## Screening crystals that contain gallium by effective electron mass

The aim is to find, among 9 crystals that contain gallium, one with an effective electron mass of 0.37 mₑ to within 0.01 mₑ. Each candidate was calculated in turn with HLE16 in VASP. All structures were relaxed with r2SCAN before these calculations. For each candidate, the band gap from earlier calculations is as follows:

| candidate | structure | band gap (eV) |
|---|---|---|
| Ga6SbAsP4 | C222 | 1.28 |
| Al3GaC3 | Pm | 1.52 |
| Al3Ga5C6 | Pm | 1.00 |
| AlGaCu2Te2Se2 | C2 | 1.37 |
| Mg2GaAuS4 | I-42m | 2.65 |
| Al2Ga3InN6 | P-4m2 | 2.21 |
| YAl2Ga3N6 | P-4m2 | 2.54 |
| ScAl2Ga3N6 | P-4m2 | 3.11 |
| Mg2GaAgS4 | I-42m | 3.47 |

Among earlier results for crystals that contain gallium, those with a larger band gap mostly have a larger effective electron mass, which guides the choice here.

The first candidate is Mg2GaAuS4, with an effective electron mass of 0.31 mₑ. Since the value falls short, we chose ScAl2Ga3N6, with a larger band gap of 3.11 eV, and obtained 0.36 mₑ. This crystal matches the target of 0.37 mₑ, and the search stops.